The target is a volume per atom of 11.91 Å³ for CaTiO3 (cubic perovskite), with a tolerance of 0.03 Å³. We vary the biaxial strain in the (001) plane and calculate each setting with PBE in VASP. For this question the available settings are -1, 0, +1 and +2 %. Intermediate values cannot be run.

The first run, at -1 %, gives 11.57 Å³.

The result so far is too low, and stretching a crystal usually gives it more volume. On that basis the search continues with +1 %, which returns 11.90 Å³.

The search stops at +1 %, where the result of 11.90 Å³ meets the target. It took two runs in all.